Question: which share of Si replaced by Ge brings the formation energy of Si3P4 (P6_3/m) to 0.2018 eV/atom, within 0.0080 eV/atom? Method: PBE in GPAW. No setting other than 0, 33.3, 66.7, 83.3 and 100 % is open for a run.

At 66.7 %, the first result is 0.1805 eV/atom. The value is below the target. A second run at 0 % is needed to find the direction. It gives 0.0737 eV/atom. The last two points, joined by a straight line, meet the target at about 80 %. The closest setting on offer is 83.3 %. There the value is 0.2046 eV/atom. The search ends here, after three runs. The result is within the tolerance.